### A target longitudinal speed of sound among crystals of two elements

We searched 11 crystals of two elements for a longitudinal speed of sound of 6.67 km/s (tolerance 0.20 km/s), calculating one candidate after another with PBE in VASP 6.6.1.

Known values of the mean atomic mass for the candidates are as follows.

| candidate | structure | mean atomic mass (u) |
|---|---|---|
| LaPb3 | Cu3Au type | 190 |
| GaN | P6_3/mmc | 42 |
| HfIr3 | Cu3Au type | 189 |
| AuPt | R-3m | 196 |
| NiSi2 | fluorite | 38 |
| AlCo | CsCl type | 43 |
| SnSb | rock salt | 120 |
| RuSi | P2_13 | 65 |
| NaTl2 | P6/mmm | 144 |
| GdTl3 | Cu3Au type | 193 |
| CaPd5 | P6/mmm | 95 |

Going by earlier results for crystals of two elements, candidates with a higher mean atomic mass should mostly have a lower longitudinal speed of sound, so the choice is made on that basis.

1. The first candidate is HfIr3, with a longitudinal speed of sound of 4.94 km/s.
2. The value is too low, so the next candidate, SnSb, has a lower mean atomic mass (120 u). It yields 3.57 km/s.
3. The rule of thumb fails for SnSb, whose result moved away from the target. Clearly the mean atomic mass is not the whole story, and the search continues. Since the value falls short, we chose NiSi2, with a lower mean atomic mass of 38 u, and obtained 6.61 km/s.

So this is the one, and the search is complete after three runs.